### Matching a target minimum direct gap within crystals that contain tellurium

To find a minimum direct gap of 0.731 eV within 0.050 eV among 11 crystals that contain tellurium, candidates are calculated one at a time with r2SCAN+D3(BJ) in VASP. From earlier calculations, the candidates have the following formation energies.

| candidate | structure | formation energy (eV/atom) |
|---|---|---|
| BiTeCl | P6_3mc | -0.701 |
| GaBi5Te5Se4 | P3m1 | -0.306 |
| PTeH2C8F3 | P-1 | -0.256 |
| BiSbTe3 | P2_1/m | -0.200 |
| Ga6TeSe5 | Cm | -0.624 |
| WMoTeS3 | Pm | -0.783 |
| Sb6Te7Se2 | C2/m | -0.152 |
| GaIn7Te4Se4 | Pm | -0.524 |
| Bi2Sb4Te9 | Cm | -0.177 |
| InTe | R-3m | -0.447 |
| W3MoTeS7 | Cm | -0.872 |

For crystals that contain tellurium, earlier results indicate that the minimum direct gap is mostly smaller where the formation energy is higher. This guides the choice. For the first candidate, BiTeCl, the minimum direct gap is 1.541 eV. Being too high, the result calls for a higher formation energy. GaBi5Te5Se4, with -0.306 eV/atom, gives 0.708 eV. The search therefore ends here, with this crystal as the one sought.